Which of 14 crystals of space group Pmm2 that contain oxygen has a minimum direct gap of 2.91 eV, to within 0.09 eV? To answer this, the minimum direct gap is calculated candidate by candidate with PBE+D3(BJ), using GPAW. The table below gives, for each candidate, the formation energy obtained in earlier calculations.

```
candidate	formation energy (eV/atom)
Sn3PbO4	-1.3026
BNO2	-0.6920
MgSnO2	-1.7918
TiCdCl2O2	-1.8938
ZrHfGe2O8	-2.3675
ZnCd2SnO4	-1.1402
TiZnCl2O2	-1.9907
ZrGe2SnO8	-1.9230
CdSnO2	-1.0184
Mg2ZrGeO6	-2.3686
ZrSiGe2O8	-2.0870
HfSiGe2O8	-2.0860
Zn3CdSn2O6	-1.0834
MgSn3O4	-1.5644
```

Since earlier results for crystals of space group Pmm2 that contain oxygen show a smaller minimum direct gap mostly accompanying a higher formation energy, this relation serves as a guide in the search.

1. As the first candidate we take ZrSiGe2O8. Its minimum direct gap comes out at 2.53 eV.
2. To raise the value toward the target, a crystal with a lower formation energy is chosen next: ZrHfGe2O8, at -2.3675 eV/atom, which gives 1.06 eV.
3. The calculation for ZrHfGe2O8 does not follow the rule of thumb and leaves the value further from the target. The formation energy is therefore not the sole factor, and the search continues. Because the last result is too low, we move to Mg2ZrGeO6, whose formation energy of -2.3686 eV/atom is lower. The calculation yields 2.89 eV.

With this value inside the tolerance, the crystal sought has been found, and the search ends after three runs.